The task was to find the biaxial strain in the (100) plane that brought the band gap of LaVO4 (I4_1/amd) to 2.94 eV, within 0.01 eV. Each run was a PBE calculation done in Quantum ESPRESSO. We restricted ourselves to -1, 0, +1 and +2 %, because no calculations could be carried out at any other setting.

We began with a run at 0 %, which gave 3.02 eV.

The result was too high. With only one point we could not know which way to go, so a second run at +2 % followed. It gave 2.93 eV.

The value lay within the tolerance, and the search was complete after two runs.